## Log: screening crystals that contain zirconium by mean nearest-neighbour distance

Goal: among 8 crystals that contain zirconium, one with a mean nearest-neighbour distance of 2.343 Å, within 0.009 Å. I run CHGNet 0.3.0 in the chgnet package on the candidates one after the other. I list the known mean atomic mass of every candidate here:

| candidate | structure | mean atomic mass (u) |
|---|---|---|
| ZrO2 | I4_1/amd | 41.07 |
| Zr3SnO8 | I-42m | 43.36 |
| PbZrO3 | I4/mcm | 69.28 |
| ZrTaSiN | R3m | 78.57 |
| Zr2V3N5 | R-3m | 40.53 |
| K4ZrCO6 | Imm2 | 29.64 |
| ZrTiCoNiO6 | R3 | 35.27 |
| ZrO2 | P4_2/mnm | 41.07 |

From what I have seen before for crystals that contain zirconium, the mean atomic mass and the mean nearest-neighbour distance tend to rise together. I pick candidates on that basis. For ZrO2 (P4_2/mnm), the first candidate, the result is 2.130 Å. The result is below the target, so I picked PbZrO3, with a higher mean atomic mass of 69.28 u. Result: 2.229 Å. Below target. Next candidate: ZrTaSiN, mean atomic mass 78.57 u, which is higher. It gives 2.342 Å. Good enough: this crystal meets the target, and it took three runs.